The task is to find, among 8 crystals of space group P6_3/mmc, one whose maximum zone-centre phonon frequency without LO shift is 112.34 cm⁻¹ to within 20.00 cm⁻¹. Each candidate is calculated in turn with PBE in VASP 6.6.1.

For each candidate, the volume per atom is available from earlier calculations, as listed here.

| candidate | volume per atom (Å³) |
|---|---|
| In | 27.5 |
| LiBeBi | 21.2 |
| Ru | 13.8 |
| LiBeAs | 15.7 |
| CaHBr | 19.5 |
| VC | 10.6 |
| LiBeSb | 19.6 |
| KHgSb | 36.4 |

Since earlier results for crystals of space group P6_3/mmc show the maximum zone-centre phonon frequency without LO shift mostly falling as the volume per atom rises, we choose candidates with this in mind.

1. For the first candidate, VC, we obtain a maximum zone-centre phonon frequency without LO shift of 722.01 cm⁻¹.
2. We are above the target, so we move to In, with a larger volume per atom of 27.5 Å³. Its result is 105.86 cm⁻¹.

This is the crystal we were looking for, so the search ends after two runs.